# Searching crystals that contain tellurium for a target effective hole mass

Calculations with VASP 6.6.1 at the HSE06 level are applied to 12 crystals that contain tellurium, one at a time, to find a crystal whose effective hole mass is 0.318 mₑ within 0.010 mₑ.

The minimum direct gap of each candidate is known from earlier calculations and is listed in the following table.

| candidate | minimum direct gap (eV) |
|---|---|
| AlAgTe2 (P-4m2) | 1.45 |
| MgBeHg2Te4 (P3m1) | 0.99 |
| AlGaCu2Te4 (Pc) | 1.52 |
| AlCd2CuTe4 (I-42m) | 1.79 |
| Mg3ZnTeSe2S (Amm2) | 1.84 |
| Mg2AlCuTe4 (I-42m) | 2.52 |
| In2TeSe (Fmmm) | 0.37 |
| Li2Ga2TeSe3 (C2) | 2.94 |
| GaBiTeO6 (P312) | 3.81 |
| NaAlCd2Te4 (I-42m) | 2.00 |
| InCdAsTe (R3m) | 0.38 |
| KLiHgTe2 (I-4m2) | 1.34 |

Earlier results for crystals that contain tellurium point to a common trend: where the minimum direct gap is larger, the effective hole mass is mostly larger as well. This relation guided the choice of candidates.

The search starts with Mg3ZnTeSe2S, for which the calculation gives 0.472 mₑ.

As the result exceeds the target, the search turns to a crystal with a smaller minimum direct gap, namely InCdAsTe (0.38 eV), and obtains 0.092 mₑ.

Drawing a straight line through the two most recent results places the target at a minimum direct gap of roughly 1.25 eV, which leads to KLiHgTe2 (1.34 eV) and a result of 0.297 mₑ.

Joining the last two results by a straight line suggests a minimum direct gap near 1.44 eV. The nearest remaining candidate is AlAgTe2, with 1.45 eV, for which the result is 0.309 mₑ.

This crystal is therefore the one that was sought, and the search ended there.